# The volume per atom of Mo4Te3Se4S (P3m1) as a function of biaxial strain in the (0001) plane

We want to find the biaxial strain in the (0001) plane at which Mo4Te3Se4S (P3m1) has a volume per atom of 22.3 Å³, to within 0.1 Å³. The calculations use r2SCAN+rVV10 in the unnamed plane-wave code. Calculations can be done at 0, +1, +2 and +3 % and at no other settings.

Starting at 0 %, we obtain 22.1 Å³.

We are too low at the moment. Recall that stretching a crystal usually gives it more volume. Following that, we try +1 % next, which gives 22.4 Å³. That meets the target, so we stop after two runs.